**Which of the crystals that contain nickel reaches the wanted minimum optical phonon frequency**

The aim here is to find which of 10 crystals that contain nickel has a minimum optical phonon frequency of 88.56 cm⁻¹ within 3.00 cm⁻¹, calculating the minimum optical phonon frequency with MACE-MPA-0 in MACE 0.3.16 for one candidate at a time.

Previous calculations supply the volume per atom for all candidates, listed in the table that follows.

```
candidate            volume per atom (Å³)
AlNi2Si (P4/mmm)                    11.47
MnNi5Pt2 (Cmmm)                     12.55
BaNiCuP2 (I-4m2)                    19.25
Zn3Ni3Sn2 (Pmm2)                    14.93
NiBi2 (P31m)                        24.82
La2AlNiO6 (C2/m)                    11.59
LaNi2 (cubic Laves)                 16.56
NiPd2Sn4 (Cm)                       20.31
TiFeNiPt (P4mm)                     13.69
Mn2Ni4PdPt (Pmmm)                   12.80
```

The choice of candidates was guided by a trend seen earlier for crystals that contain nickel: where the volume per atom is larger, the minimum optical phonon frequency is mostly lower. For NiPd2Sn4, the first candidate, the calculated minimum optical phonon frequency is 69.22 cm⁻¹. Being too low, the result leads to BaNiCuP2, a candidate with a smaller volume per atom of 19.25 Å³. Its calculation gives 78.28 cm⁻¹. Drawing a straight line through the last two points gives a volume per atom of roughly 18.05 Å³ for the target, and the nearest remaining candidate, LaNi2 (16.56 Å³), yields 89.90 cm⁻¹. This is the crystal the search was looking for, so no further candidates were examined.